### A target longitudinal speed of sound among crystals of space group P-43m

Which of 12 crystals of space group P-43m has a longitudinal speed of sound of 3.592 km/s, within 0.100 km/s? Calculations with PBEsol in VASP, one candidate at a time, can find out. Each candidate comes with a known mean atomic mass, shown in the following table.

| candidate | mean atomic mass (u) |
|---|---|
| AlGa3Sb4 | 90.40 |
| ZnBe3Te4 | 75.35 |
| LiBF4 | 15.62 |
| GeC7 | 19.59 |
| Zn4Se3O | 64.30 |
| Zn4S3O | 46.71 |
| Nb4Co4Si3Ge | 63.69 |
| B4Sb3P | 54.94 |
| Zn4Te3O | 82.54 |
| BeCd3Te4 | 107.08 |
| ZnHg3S4 | 99.42 |
| Na3CaLaSe4 | 62.65 |

Among crystals of space group P-43m, a higher mean atomic mass has mostly gone together with a lower longitudinal speed of sound in earlier results, and that pattern guides the search.

1. The search starts with GeC7, which gives 12.894 km/s.
2. Too high, then. Next is BeCd3Te4, whose mean atomic mass of 107.08 u is higher, and it yields 3.460 km/s.
3. Going by a straight line through the last two results, the target should sit at a mean atomic mass of about 105.86 u. Next comes ZnHg3S4 (99.42 u), giving 3.590 km/s.

This crystal fits, and the search ends here.